**Setting the basal-plane lattice thermal conductivity at 300 K of KLaS2 (R-3m) by biaxial strain in the (0001) plane**

Sought here is the biaxial strain in the (0001) plane at which KLaS2 (R-3m) attains a basal-plane lattice thermal conductivity at 300 K of 4.33 W/(m K), within 0.10 W/(m K), as calculated with PBEsol in VASP. For this search, the permitted settings are 0, +1.5, +3 and +4.5 % and no others.

Starting at +1.5 %, the calculation yields 3.97 W/(m K). Since the value is too low and the direction is not yet known, a second run follows at +3 %, giving 3.37 W/(m K).

Drawing a straight line through the last two results puts the target near +0.6 %, so the next run is at 0 %. It gives 4.55 W/(m K). The search ends without a match. Between 0 % and +1.5 %, which are neighbours among the available settings, the target of 4.33 W/(m K) is bracketed, yet both results miss the tolerance. The nearer one belongs to 0 % (4.55 W/(m K)), and linear interpolation puts the target at about +0.6 %.